I want to find which of 9 crystals of space group P2_13 has a linear thermal expansion coefficient at 300 K of 6.1 ×10⁻⁶/K, within 0.1 ×10⁻⁶/K. I calculate the linear thermal expansion coefficient at 300 K for one candidate at a time with PBEsol in VASP.

I collected the Debye temperature of the candidates from earlier calculations:

```
candidate,elastic Debye temperature (K)
PdAsS,326.79
IrSbS,378.15
AlRu,459.12
GaPt,276.67
IrAsSe,395.96
CoSbS,463.88
IrSbTe,325.74
TcSi,533.71
PdSbS,284.14
```

From what I have seen before for crystals of space group P2_13, the linear thermal expansion coefficient at 300 K tends to fall as the Debye temperature rises. I pick candidates on that basis.

The first candidate is PdSbS, and its linear thermal expansion coefficient at 300 K comes out as 8.7 ×10⁻⁶/K. That is too high, so next is a crystal with a higher Debye temperature: IrAsSe, at 395.96 K. It gives 6.0 ×10⁻⁶/K. This is within tolerance, so the search ends here after two runs.